The question here is which of 15 crystals that contain hydrogen reaches a band gap of 3.802 eV, within 0.200 eV. Candidates are calculated one after the other with r2SCAN, using VASP.

For each candidate, the formation energy is already known from previous calculations. These values are listed below.

```
candidate                  formation energy (eV/atom)
ZrHfH4 (Fd-3m)                                 -0.580
CsKSnH6O6 (R3)                                 -1.438
CaFeH3 (cubic perovskite)                      -0.356
MnH4BrClO2 (Cm)                                -1.213
HgHF (P4/nmm)                                  -0.403
Al3GaH12 (R-3m)                                 0.017
CaMgFeH6 (F-43m)                               -0.436
CaCuH3 (cubic perovskite)                      -0.362
LiMgH2 (P4/mmm)                                -0.039
CaH2 (P6_3/mmc)                                -0.608
RbAuH2S2 (Pm)                                  -0.427
Rb3NaH4 (Fmm2)                                 -0.226
Na2InH4O4F (P4/nmm)                            -1.573
RbZn2BH2O3 (R32)                               -1.473
YH2Cl (P6/mmm)                                 -1.276
```

Among crystals that contain hydrogen, earlier results suggest that the band gap mostly falls as the formation energy rises. The search uses this to choose the next candidate.

CaFeH3 is calculated first, with a result of 0.000 eV.

The last result is too low, so a crystal with a lower formation energy is next: Na2InH4O4F, whose formation energy is -1.573 eV/atom. It gives 3.826 eV.

With this result the search is complete. It took two runs in total.